### Locating a desired value of maximum zone-centre phonon frequency without LO shift among crystals of space group P3m1 that contain selenium

Among 11 crystals of space group P3m1 that contain selenium, a crystal with a maximum zone-centre phonon frequency without LO shift of 245 cm⁻¹, within 10 cm⁻¹, was sought by calculating the maximum zone-centre phonon frequency without LO shift of one candidate after another with PET-OMat-S in UPET. Earlier calculations give the volume per atom for each candidate, as shown below.

| candidate | volume per atom (Å³) |
|---|---|
| Be2CdHgSe4 | 23.370 |
| Mg6TeSeS4 | 25.397 |
| MgZn5Te3Se3 | 27.218 |
| Pb2TeSe | 40.918 |
| MgHg3Te2Se2 | 33.079 |
| RbNaNbSe2 | 28.586 |
| ZnPb2Te2Se | 31.266 |
| Hg6Te2SeS3 | 30.868 |
| Zn2Hg2SeS3 | 24.348 |
| Cd4Hg2SeS5 | 27.024 |
| Mg2ZnCdSe4 | 26.853 |

Among crystals of space group P3m1 that contain selenium, a larger volume per atom has in earlier results mostly gone with a lower maximum zone-centre phonon frequency without LO shift, which served as a guide in choosing the next candidate.

1. The first candidate is MgZn5Te3Se3, whose maximum zone-centre phonon frequency without LO shift comes out as 270 cm⁻¹.
2. This is too high, so a crystal with a larger volume per atom is taken next: RbNaNbSe2, with a volume per atom of 28.586 Å³. It gives 242 cm⁻¹.

This crystal is therefore the one that was sought, and the search ended there.